Which of 12 crystals that contain oxygen has a density of 6.85 g/cm³ within 0.20 g/cm³? To answer this, the density was calculated candidate by candidate using SevenNet-l3i5 in SevenNet 0.13.0. Known values of the mean atomic mass for the candidates are as follows.

```
candidate,structure,mean atomic mass (u)
Sc2Zn3O6,R3m,34.7
ZrPbSeO2,P4/mmm,81.9
Hf2TiVO8,P2/m,48.6
ScGaO3,R32,32.5
HfRu2MoO8,P2/m,50.4
HgBi2O6,P4_2/mnm,79.4
CaZnSi2O6,C2/c,25.8
B3SbO6,C2,25.0
ScAlSiO,R-3m,29.0
BaSrDyTaO6,F-43m,66.4
HfCdO3,C2/m,67.8
Hf2SiGeO8,I-4,48.8
```

Earlier results for crystals that contain oxygen show that those with a higher mean atomic mass mostly have a higher density. This trend guided the choice of candidates.

Starting with ScGaO3, the density comes out as 4.90 g/cm³.

This is below the target, so a crystal with a higher mean atomic mass was chosen next: HfRu2MoO8, whose mean atomic mass is 50.4 u. It gives 7.17 g/cm³.

A straight line through the last two points reaches the target at a mean atomic mass of about 47.9 u. Among the candidates not yet calculated, Hf2TiVO8 (48.6 u) is closest and yields 6.96 g/cm³.

This crystal meets the criterion, and the search stops here.